Here's a search through 13 crystals that contain potassium for a minimum direct gap of 3.47 eV (tolerance 0.10 eV). Each minimum direct gap is a PBEsol+D3(BJ) calculation in GPAW, done one candidate at a time. The structures themselves come from an earlier relaxation with r2SCAN, not with the method used here.

For each candidate, the mean atomic mass is already available:

```
candidate                 mean atomic mass (u)
KClF4 (I4/mcm)                              25
K5LiS3 (P-62m)                              33
K5NaS3 (P-62m)                              35
KPH2SeO3 (Cm)                               25
KLaSn2O6 (P4/mmm)                           51
KAu3S2 (C2/m)                              116
K2GeSnCl6 (Pm)                              48
K5CuS3 (P-62m)                              39
CsKF2 (P4/mmm)                              53
KBrF4 (I4/mcm)                              32
KGeI3 (cubic perovskite)                    98
K2SnAs2 (Ibam)                              69
KIF4 (I4/mcm)                               40
```

The earlier results for crystals that contain potassium point to a trend: a higher mean atomic mass mostly goes along with a smaller minimum direct gap. That's what guides the choice here. Starting with K5NaS3, the calculated minimum direct gap is 1.40 eV. The value falls short, so the search moves to a lower mean atomic mass. KClF4, with 25 u, comes out at 3.53 eV. KClF4 meets the target with 3.53 eV, against 3.47 eV, after two runs.